# Rh (fcc): finding the right pressure for a target Drude plasma energy

So for Rh (fcc), we're looking for the pressure where the Drude plasma energy comes out at 10.815 eV, within 0.020 eV. The runs are LDA, done in VASP. Runs are possible at 0, 4, 8 and 12 GPa. That's the full list.

Start with 0 GPa. It comes out at 10.450 eV. Too low at the extreme setting. So we can drop that end and look only the other way. 4 GPa is next. The result is 10.572 eV. Draw a straight line through the last two runs. It hits the target at about 12.0 GPa. The nearest setting we can use is 12 GPa. There we get 10.804 eV. Close enough to 10.815 eV. We can stop.